## Which biaxial strain in the (001) plane gives Hf4Co4Si7 (I4/mmm) the wanted mean nearest-neighbour distance

Here is how I found the biaxial strain in the (001) plane at which Hf4Co4Si7 (I4/mmm) has a mean nearest-neighbour distance of 2.484 Å, to within 0.002 Å. All runs were done with SevenNet-0 in SevenNet. Runs are possible only at 0, +1, +2 and +3 %, so that is the set of settings to choose from.

I started at 0 % and got 2.470 Å.

Since the value was too low and stretching a crystal usually moves its atoms apart, the sensible next step was +2 %. It gave 2.499 Å.

Drawing a straight line through the last two results puts the target at roughly +1.0 %. The closest setting I could use was +1 %, and there the result was 2.484 Å.

Since this lies within the tolerance, the search was complete after three runs.